Calculations with MACE-MPA-0 in MACE 0.3.16 are used to determine the biaxial strain in the (100) plane at which the in-plane stress of HfTi2NbO8 (Pmmm) equals -5.88 GPa, within 0.60 GPa. Runs can be performed at -2, -1, +1 and +2 %, and at no other setting.

A first calculation at -1 % gives -2.81 GPa. It is known that more stretching needs more tensile stress. As the value was too high, the search moved to -2 %, and the result was -5.86 GPa. This lies within the tolerance of the target value, and the search ends here.